**Search over pressure for a set volume per atom in CdCu2GeSe4 (I-42m)**

Calculations with PBEsol, run in the unnamed code, are used to find the pressure at which CdCu2GeSe4 (I-42m) has a volume per atom of 20.4 Å³ to within 0.2 Å³. Runs can be performed only at 0, 0.9, 2.1, 9 and 15 GPa.

First run: 22.0 Å³ at 2.1 GPa.

15 GPa is chosen next because the value is too high and pressure lowers the volume per atom. It gives 19.3 Å³.

A linear estimate from the last two runs puts the target near 9.74 GPa. The closest setting available, 9 GPa, gives 20.4 Å³.

That is close enough to 20.4 Å³, and the search finishes here.